Finding the shear strain between [001] and [010] at which CoNiIr2Si4 (Pm) reaches a target mean nearest-neighbour distance

At which shear strain between [001] and [010] does the mean nearest-neighbour distance of CoNiIr2Si4 (Pm) come to 2.340 Å, within 0.001 Å? This is determined with PBE in VASP 6.6.1. The accessible settings are limited to 0, +1.8, +3.6 and +5.4 %.

A first run at 0 % gives 2.351 Å.

The first run used an extreme setting and gave a value above the target, so only settings on one side remain. The next is +3.6 %, which gives 2.344 Å.

A straight line through the last two runs reaches the target at about +5.7 %. The nearest available setting, +5.4 %, gives 2.340 Å.

This lies within tolerance, so the search stops after three runs.